We want to find the biaxial strain in the (001) plane at which Ba2SnPbO6 (P4/mmm) attains an in-plane stress of 3.27 GPa, to within 0.80 GPa. This is done with a series of calculations using PET-OMAD-S in UPET. The settings available for the runs are limited to -3, -1.5, +1.5 and +3 %.

A first calculation at +3 % returns 6.99 GPa. The result up to this point is too high. It is known that more stretching needs more tensile stress, so the setting has to be shifted accordingly, and with -1.5 % the calculation gives -4.49 GPa. A straight line through the last two runs reaches the target at about +1.5 %. The nearest available setting is +1.5 %, and there the result is 3.79 GPa. The result is close enough to the target value of 3.27 GPa to fall within the tolerance, and the search is complete after three runs.

The runs described above are gathered in the table that follows, arranged in the order in which they were performed.

| strain (%) | in-plane stress (GPa) |
|---|---|
| 3 | 6.99 |
| -1.5 | -4.49 |
| 1.5 | 3.79 |